# Selection among films with (100) faces by ionisation energy

The task is to find, among 13 films with (100) faces, one with an ionisation energy within 0.20 eV of 5.82 eV. Each candidate requires a separate HSE06@PBE calculation in GPAW. Structures: relaxed with PBEsol prior to these calculations.

Known band gap of the candidates (earlier calculations):

| candidate | crystal structure | film | band gap (eV) |
|---|---|---|---|
| Zn2CdSeS2(100) | Imm2 | 3.9 Å | 3.34 |
| GeO2(100) | rutile | 17.7 Å | 3.65 |
| In2TeS(100) | Pmn2_1 | 8.4 Å | 1.42 |
| MgZnO2(100) | Pmn2_1 | 9.8 Å | 3.88 |
| LiSiNO(100) | Pca2_1 | 7.8 Å | 5.01 |
| MgSiO3(100) | C2/m | 6.2 Å | 6.70 |
| MgAs2O6(100) | P4_2/mnm | 6.7 Å | 3.90 |
| MgGeN2(100) | Pna2_1 | 13.7 Å | 2.71 |
| NbGaO4(100) | C2/m | 17.9 Å | 5.37 |
| Al3SbAs2(100) | Imm2 | 8.3 Å | 1.67 |
| GaInN2(100) | Pmn2_1 | 10.0 Å | 1.82 |
| Mg3H2Cl4(100) | I4/mmm | 7.3 Å | 5.68 |
| InAlN2(100) | Pmn2_1 | 9.9 Å | 2.42 |

Rule from earlier results, limited to films with (100) faces: a larger band gap mostly goes with a higher ionisation energy. This rule guides the choice. InAlN2(100) is calculated first. Its ionisation energy is 6.35 eV. Too high. Next: GaInN2(100), with a smaller band gap (1.82 eV). Result: 6.22 eV. The value is above the target, which calls for a smaller band gap. In2TeS(100), at 1.42 eV, gives 5.70 eV. With this result the crystal matches the target of 5.82 eV within the tolerance, and the search stops.